Finding a crystal with a given effective hole mass among crystals that contain cadmium

We have 11 crystals that contain cadmium. We want one with an effective hole mass of 0.178 mₑ, give or take 0.040 mₑ. Each candidate is calculated separately with PBE+U in VASP 6.6.1. The atoms were not relaxed in these runs. That step had been done before, with PBEsol. The table below lists the band gap for each candidate. These values come from earlier calculations.

| candidate | structure | band gap (eV) |
|---|---|---|
| TiCdH2O4 | Pm | 2.9 |
| Zn3CdO4 | Amm2 | 0.9 |
| MgCr4CdSe8 | F-43m | 0.7 |
| CdS | P6_3mc | 1.2 |
| CdSiH2O4 | Pm | 2.3 |
| Zn2Cd2TeSe3 | Pm | 0.9 |
| MnCdTeSe | R3m | 0.6 |
| Zn3CdS3O | Amm2 | 0.6 |
| Cd2SeSO8 | Amm2 | 2.3 |
| CdPbSeS | P3m1 | 1.0 |
| CdZnS2 | P3m1 | 1.5 |

Here is a rule of thumb for crystals that contain cadmium. When the band gap is larger, the effective hole mass is mostly larger, too. Earlier results support this, and we use it to choose. We calculate Zn3CdO4 first and get 0.559 mₑ. The result is too high, so the next band gap should be smaller. MnCdTeSe has 0.6 eV. It gives 0.188 mₑ. This meets 0.178 mₑ within the tolerance. So the search has found its crystal.